How to pick, from selenium-doped crystals, a crystal with a chosen substitution energy

We want to find, among 11 selenium-doped crystals, a crystal with a substitution energy of 2.886 eV, allowing 0.100 eV either way. The substitution energy is calculated for one candidate after another with PBEsol in VASP 6.6.1.

Here is the change in volume per atom for each candidate, as found in earlier calculations.

```
candidate,crystal structure,defect,change in volume (%)
CsRbSCl6,F-43m,"Se-doped, cell of 36 atoms",0.809
AlGa2P3,P6_3mc,"Se-doped, cell of 36 atoms",0.924
Al2GaSb3,Imm2,"Se-doped, cell of 30 atoms",-0.416
InAlN2,R3m,"Se-doped, cell of 28 atoms",5.569
AlInSbAs,R3m,"Se-doped, cell of 28 atoms",0.962
B3AsN2,P3m1,"Se-doped, cell of 24 atoms",0.228
Cd2HgS3,P3m1,"Se-doped, cell of 36 atoms",0.747
TaWCN,Pmm2,"Se-doped, cell of 32 atoms",3.527
Li3ClO,Pm-3m,"Se-doped, cell of 40 atoms",0.973
TaNb2N3,P-6m2,"Se-doped, cell of 24 atoms",5.201
CdS,zinc blende,"Se-doped, cell of 32 atoms",0.806
```

For selenium-doped crystals, earlier results suggest that a larger change in volume per atom usually goes with a higher substitution energy. This helps us decide which candidate to try.

Our first calculation is for Se-doped CdS, with a result of 0.153 eV.

Since the value falls short, we look for a larger change in volume per atom. Se-doped TaWCN has 3.527 %, and its result is 3.667 eV.

We are above the target, so we go to Se-doped Li3ClO, whose change in volume per atom of 0.973 % is smaller. This gives 2.836 eV.

This crystal matches the target closely enough, and the search is complete.